Screening films that contain potassium for a target ionisation energy

Search among 12 films that contain potassium for an ionisation energy of 4.3 eV, tolerance 0.3 eV. Method: r2SCAN in VASP, one candidate per run.

Band gap for each candidate, known from earlier calculations:

```
candidate	crystal structure	film	band gap (eV)
KAsF6(11-20)	R-3	11.1 Å	6.34
RbKS3(100)	Cmc2_1	11.0 Å	1.75
KAgSb2S4(100)	C2	17.1 Å	1.51
KLaTiO4(100)	P4/nmm	5.7 Å	2.78
KNO3(11-20)	R3m	8.3 Å	3.59
KSn2AsBr2(11-20)	P-6m2	8.3 Å	0.83
K5Br2Cl3(100)	C2/m	13.3 Å	4.46
KHF2(100)	I4/mcm	5.5 Å	7.93
K2O(110)	antifluorite	4.5 Å	1.21
KIO3(11-20)	R3m	9.2 Å	3.58
KZnP(11-20)	P6_3/mmc	8.1 Å	1.76
K2PtC2(11-20)	P-3m1	10.2 Å	0.76
```

For films that contain potassium, earlier results show a trend: those with a larger band gap mostly have a higher ionisation energy. The search uses this.

K2PtC2(11-20) is calculated first and gives 2.2 eV. The value falls short. A crystal with a larger band gap should help. KLaTiO4(100), at 2.78 eV, gives 4.4 eV. That matches the target of 4.3 eV. This is the crystal sought.